Determination of the biaxial strain in the (001) plane required for a target effective electron mass in Sc2GeTe2Se2 (I-4m2)

The biaxial strain in the (001) plane at which the effective electron mass of Sc2GeTe2Se2 (I-4m2) reaches 0.57 mₑ, within 0.01 mₑ, was determined from mBJ calculations performed with VASP 6.6.1. The atomic positions and cell parameters had been optimized with r2SCAN before these calculations were performed. The search is limited to the values -2, -1, 0, +1 and +2 %, at which calculations can be performed.

The first calculation, performed at -2 %, yielded 0.50 mₑ. The first run was performed at an end of the range of settings and fell short of the target. The remaining candidates therefore lay on one side only, and the calculation was repeated with 0 %, giving 0.54 mₑ.

The direction of the last step was correct, but a larger change was needed. At +1 %, a value of 0.57 mₑ was found. With this value, the target is reproduced within the tolerance, and the search was terminated.